Search for the biaxial strain in the (11-20) plane that brings the mean nearest-neighbour distance of Sc2GaInO6 (R3) to 2.000 Å, within 0.001 Å, using PBEsol calculations in the unnamed plane-wave code. Only -2, -1, 0, +1 and +2 % can be run, and nothing else is available.

At 0 % the result is 2.016 Å. As the value is too high and stretching a crystal usually moves its atoms apart, the search moves to -1 %. This gives 2.008 Å. A straight line through the last two runs reaches the target at about -2.0 %. Nearest available setting is -2 %, which gives 2.000 Å. Inside the tolerance, so search finished. Total: three runs.

For reference, the full list of runs, in the sequence they were done:

```
strain (%),mean nearest-neighbour distance (Å)
0,2.016
-1,2.008
-2,2.000
```